### Setting the mean nearest-neighbour distance of HfTi3O8 (Immm) by strain along [100] under uniaxial stress

Target: a mean nearest-neighbour distance of 1.9675 Å, within 0.0007 Å, for HfTi3O8 (Immm). Setting varied: strain along [100] under uniaxial stress. Method: r2SCAN in the unnamed plane-wave code. The accessible settings are limited to -0.8, 0, +0.8 and +1.6 %.

Starting at +1.6 %, the value is 1.9714 Å. So far the result is too high. Because stretching a crystal usually moves its atoms apart, the search moves to 0 %. The result there is 1.9619 Å. Drawing a straight line through the last two points puts the target near +0.94 %. At +0.8 %, the nearest available setting, the value is 1.9671 Å. This is within the tolerance, so the search ends.